## Searching among crystals of space group I4/mmm that contain oxygen for a chosen volume per atom

The task is to find which of 12 crystals of space group I4/mmm that contain oxygen has a volume per atom of 13.15 Å³, give or take 0.40 Å³. Each candidate is calculated in turn with PBE, using the unnamed code. Each candidate comes with a known mean atomic mass, as listed here.

| candidate | mean atomic mass (u) |
|---|---|
| Al6O | 25.4 |
| Cd2HgO3 | 78.9 |
| B3O | 12.1 |
| Si5O | 26.1 |
| Zn2SbO4 | 45.2 |
| Ga2O3 | 37.5 |
| Zn6O | 58.3 |
| SbTe2O3 | 70.8 |
| Bi2O | 144.7 |
| BaO2 | 56.4 |
| Si2O | 24.1 |
| VO3 | 24.7 |

Previous results for crystals of space group I4/mmm that contain oxygen point to a pattern. Those with a higher mean atomic mass tend to have a larger volume per atom, and this pattern steers the search. First in line is SbTe2O3, with a result of 17.38 Å³. The last result lies above the target, which calls for a lower mean atomic mass. The candidate Ga2O3, at 37.5 u, yields 13.23 Å³. This result is within the tolerance, and so this crystal is the answer to the search.